## The share of O replaced by S at which Ag2O (Pn-3m) attains a prescribed mean nearest-neighbour distance

This section determines, by calculation with PBEsol in the unnamed code, the share of O replaced by S that gives Ag2O (Pn-3m) a mean nearest-neighbour distance of 2.314 Å to within 0.010 Å. At settings other than 0, 25, 50, 75 and 100 %, no runs could be done.

The first run, at 50 %, gives 2.090 Å.

As the value is too low and its dependence on the setting is not yet known, a second calculation is performed at 25 %. It yields 2.071 Å.

Since the result departed from the target, the direction is reversed and the next run is at 75 %. It yields 2.202 Å.

The direction was correct, the step too small. Continuing to 100 % gives 2.307 Å.

The deviation from the target is now within the tolerance, and the search is concluded.

The runs are summarized below in the order in which they were performed.

```
share replaced (%)  mean nearest-neighbour distance (Å)
50                                                2.090
25                                                2.071
75                                                2.202
100                                               2.307
```